For Si2SnO6 (C222), the aim is a minimum direct gap of 3.85 eV within 0.02 eV. The biaxial strain in the (100) plane is varied, and each setting is calculated with r2SCAN in VASP 6.6.1. The crystal structures used here had been relaxed beforehand with PBE. The available settings for this search are -1.5, 0, +1.5 and +3 %, so the answer has to be taken from these alone.

We begin at +3 %, which yields 3.43 eV. The starting setting was at one end of the range, and the value it produced is too low. This leaves only settings on one side to try. We therefore continue with +1.5 %, which yields 3.60 eV. Going further in the same direction, to 0 %, gives 3.75 eV. A straight line through the last two runs reaches the target at about -1.0 %. The nearest available setting is -1.5 %, which gives 3.86 eV. The result is close enough to the target of 3.85 eV, and the search stops after four runs.